The question here: at what biaxial strain in the (001) plane does the density of InP (zinc blende) reach 4.566 g/cm³, within 0.005 g/cm³? We answer it with GFN1-xTB calculations in tblite 0.8.0. Only the settings -1.5, -0.75, 0, +0.75 and +1.5 % can actually be computed here.

A first run at 0 % comes out at 4.540 g/cm³. We are too low at the moment. Recall that stretching a crystal usually lowers its density. Following that, we try -0.75 % next, which gives 4.566 g/cm³. This is within tolerance: 4.566 g/cm³ at -0.75 %, found in two runs.